Exercise: which of 13 crystals that contain oxygen has an effective electron mass of 0.12 mₑ, within 0.03 mₑ? The effective electron mass is calculated with WC in FLEUR MaX-R8.1, one candidate at a time. The crystal structures were relaxed beforehand with PBE. From earlier calculations, each candidate has a known minimum direct gap. The table gives them.

| candidate | minimum direct gap (eV) |
|---|---|
| MgZnO2 (P3m1) | 1.64 |
| LuAlO3 (R3c) | 5.06 |
| BaCaYTaO6 (F-43m) | 3.35 |
| La2AlBiO6 (R-3) | 2.30 |
| ZrO2 (fluorite) | 3.65 |
| Zr2Pb3O7 (I4/mmm) | 2.03 |
| AlInO3 (R3c) | 2.20 |
| Sr2HfGeO6 (Fm-3m) | 4.05 |
| LiInO2 (P-6m2) | 0.74 |
| AlGaIn2O6 (P-6m2) | 1.85 |
| GaInO3 (P6_3/mmc) | 1.43 |
| SrCaSn2O6 (P4/mmm) | 1.99 |
| Ge3SnO8 (Cmmm) | 0.77 |

Among crystals that contain oxygen, a larger minimum direct gap mostly goes with a larger effective electron mass. This is known from earlier results, and it guides our choice.

The search begins with Ge3SnO8, which gives 0.18 mₑ. We are too high. A crystal with a smaller minimum direct gap should help. LiInO2 has 0.74 eV and gives 0.14 mₑ. This matches the target of 0.12 mₑ, so this crystal is the answer.